## Looking through crystals of space group P3m1 for a set elastic constant C12

Which of 13 crystals of space group P3m1 has an elastic constant C12 of 53 GPa, within 6 GPa? The elastic constant C12 is calculated with PET-MAD-S 1.6 in UPET, one candidate at a time. The mean nearest-neighbour distance of every candidate is known from previous calculations. Here they are.

```
candidate,mean nearest-neighbour distance (Å)
MgZnHgTe3,2.73
In3SbAsN,2.45
Mg2Hg2TeSe3,2.64
Cu2BrCl,2.35
BeGeAs2,2.32
Ta3WC2,2.17
Si5Sn6C,2.47
Al3Ga4InAs8,2.47
AlCuAgIr,2.57
NbW3CN3,2.17
TaMo2CN2,2.18
Ge7Sn,2.49
Zr2MoCN2,2.21
```

Earlier results for crystals of space group P3m1 show a pattern. Those with a larger mean nearest-neighbour distance mostly have a lower elastic constant C12. That helps steer the search.

First up is Zr2MoCN2, with a result of 176 GPa. That is too high, so the next candidate should have a larger mean nearest-neighbour distance. The choice is Cu2BrCl, whose mean nearest-neighbour distance is 2.35 Å. It gives 50 GPa. That makes this crystal the answer. It took two runs to find it.